Which of 12 sodium vacancies has a defect formation energy of 1.39 eV, within 0.10 eV? Candidates are calculated one after another with PBE in VASP 6.6.1.

Known values of the outward shift of the neighbours from earlier calculations are collected for all candidates here.

| candidate | crystal structure | defect | mean outward shift of neighbours (Å) |
|---|---|---|---|
| Na3ICl2 | P-3m1 | Na vacancy (next to 3 Cl and 3 I), cell of 23 atoms | 0.1 |
| NaBiS2 | R-3m | Na vacancy, cell of 27 atoms | 0.1 |
| Na3ZrF8 | Cmcm | Na vacancy (site 2 of 2), cell of 23 atoms | 0.5 |
| NaLiAg6 | C2/m | Na vacancy, cell of 31 atoms | -0.1 |
| Na2MgSiO4 | Pc | Na vacancy (site 2 of 2), cell of 31 atoms | 0.1 |
| NaAu2 | cubic Laves | Na vacancy, cell of 23 atoms | 0.0 |
| NaInO2 | R-3m | Na vacancy, +2.4% biaxial strain in the (0001) plane, cell of 27 atoms | 0.1 |
| KNaNbSbO6 | F-43m | Na vacancy, cell of 39 atoms | 0.1 |
| NaSbO3 | Fd-3m | Na vacancy, cell of 39 atoms | 0.1 |
| NaS | P-62m | Na vacancy (site 2 of 2), cell of 35 atoms | 0.1 |
| Na2Re2AsP | P4mm | Na vacancy (next to 1 As, 4 Na, 4 P and 4 Re), +3% biaxial strain in the (001) plane, cell of 23 atoms | 0.0 |
| NaLiPt4 | F-43m | Na vacancy, cell of 23 atoms | -0.1 |

In earlier results for sodium vacancies, crystals whose outward shift of the neighbours is larger mostly had a higher defect formation energy. The search follows this rule within the family.

Starting with the Na vacancy in NaLiAg6 gives 0.82 eV. The value is below the target. A candidate with a larger outward shift of the neighbours, the Na vacancy in NaAu2 at 0.0 Å, gives 1.36 eV. This crystal matches the target of 1.39 eV and is the one that was looked for. The search ends after two runs.